Target: a mean nearest-neighbour distance of 2.3257 Å for CaO (rock salt), within 0.0040 Å. Setting: pressure. Method: rigid-ion Morse in LAMMPS. Calculations are available only at 0, 4, 8, 12 and 16 GPa.

The first run, at 0 GPa, gives 2.3874 Å. The current result is too high. It is known that pressure usually brings the atoms closer together. The search therefore moves to 4 GPa, which gives 2.3631 Å.

The last two runs suggest, by a straight line, about 10.2 GPa. The closest setting we can use is 12 GPa. It yields 2.3243 Å. This value is close enough to 2.3257 Å. The search is complete after three runs.